Which of 11 crystals of space group Pm has a band gap of 5.202 eV, within 0.200 eV? Candidates were calculated one after another with HSE03 in the unnamed plane-wave code. Structural relaxation had been carried out beforehand with PBEsol.

Already known for all candidates, the mean atomic mass is shown below.

| candidate | mean atomic mass (u) |
|---|---|
| La2LuYO6 | 63.8 |
| BaPbIClF2 | 90.8 |
| Ba2SrPbI2Cl2F4 | 80.8 |
| AlGa5As3N3 | 53.5 |
| SiGe5N8 | 35.9 |
| La2LuAlO6 | 57.6 |
| Sc4AlGaIn4N10 | 43.8 |
| AlGa5As3P3 | 57.8 |
| K2TaNbO6 | 44.8 |
| MgZnBi4O12 | 62.1 |
| BaSrIClF2 | 70.9 |

In earlier results for crystals of space group Pm, those with a higher mean atomic mass were mostly found to have a larger band gap, and the candidates were selected accordingly.

1. With Sc4AlGaIn4N10 as the first candidate, the band gap is 2.753 eV.
2. Being too low, the value calls for a higher mean atomic mass. For La2LuYO6, with 63.8 u, the result is 5.231 eV.

With this result within the tolerance, the crystal meets the target of 5.202 eV, and no further candidates were examined.